This section determines which biaxial strain in the (010) plane brings the mean nearest-neighbour distance of Ca4GeN4 (P2_1/c) to 2.122 Å within 0.002 Å, using PET-OMat-S in UPET 0.3.1. Calculations are available only at -3, -1.5, 0, +1.5 and +3 %.

At 0 %, the starting point, the value is 2.135 Å. So far the value is too high. It is known that stretching a crystal usually moves its atoms apart. The next run accordingly used −3 % and obtained 2.109 Å. A linear estimate from the last two runs places the target near −1.5 %. The closest setting that can be used is −1.5 %, and it yields 2.123 Å. The target of 2.122 Å is met at −1.5 %, where the value is 2.123 Å. The search required three runs.